# A target band gap sought across crystals of space group Cc

Calculations with LDA in CP2K are used to find, among 8 crystals of space group Cc, one whose band gap equals 1.5 eV within 0.1 eV. One candidate is calculated at a time. All calculations start from structures previously relaxed with PBEsol. The following table gives the known mean atomic mass for all candidates.

```
candidate   mean atomic mass (u)
ScInO3                     41.55
In2Ag2GeS6                 64.58
GaCuSeS                    61.08
AlGa2P3                    43.23
Si5GeSb8                   84.80
ScBiO3                     60.39
SiGeAs2O                   53.31
GaAlAs2                    61.64
```

Earlier results for crystals of space group Cc show that those with a higher mean atomic mass mostly have a smaller band gap. This guides the choice of the next candidate. For In2Ag2GeS6, the first crystal calculated, the band gap is 0.6 eV. Too low, so the search moves to a lower mean atomic mass. AlGa2P3, with 43.23 u, gives 1.5 eV. The search therefore ends with this crystal, having required two runs in total.